Which of these 10 films with (110) faces has an ionisation energy of 6.737 eV, within 0.070 eV? We find out by running HSE06@PBE in GPAW 26.7.0 on one candidate at a time. We take the crystal structures as relaxed beforehand with PBEsol, and compute everything here on top of them. Earlier calculations tell us the band gap of all the candidates. Let us write them down.

```
candidate      crystal structure                    film  band gap (eV)
SnSe2(110)                 I-42d                   8.2 Å            2.0
GaAlAs2(110)              Pmn2_1                   3.6 Å            0.7
AlN(110)             zinc blende                   6.2 Å            3.7
GeO2(110)                 rutile                  15.7 Å            3.2
BAs(110)             zinc blende                   6.7 Å            1.2
CdS(110)             zinc blende                  10.3 Å            2.5
SiC(110)             zinc blende         9.2 Å, H-capped            3.0
ZrSiSeO3(110)                  –  9 Å, Se at the surface            2.4
Mg3Zn2O5(110)                  –  7 Å, Zn at the surface            2.6
C(110)                   diamond         7.5 Å, H-capped            2.9
```

We lean on a trend from earlier results. In films with (110) faces, the ones with a larger band gap mostly show a higher ionisation energy, and that tells us where to look.

1. The first candidate is SiC(110), which gives 5.721 eV.
2. The result is below the target, so we go for a larger band gap. With AlN(110), at 3.7 eV, we get 6.692 eV.

This crystal meets 6.737 eV, and we need to look no further.